We want to know at which biaxial strain in the (110) plane the volume per atom of GaSb (zinc blende) comes to 29.06 Å³, allowing a deviation of 0.05 Å³. Calculations with MACE-MPA-0+D3(BJ) in MACE give the answer. Calculations are available at 0, +0.8, +1.6 and +2.4 % and at no other settings.

As a starting point, we take 0 %. The result is 28.72 Å³.
At this point the value is too low. It is known that stretching a crystal usually gives it more volume, so the search moves to +0.8 %. The result there is 29.03 Å³.
With this result close enough to 29.06 Å³, the search ends after two runs.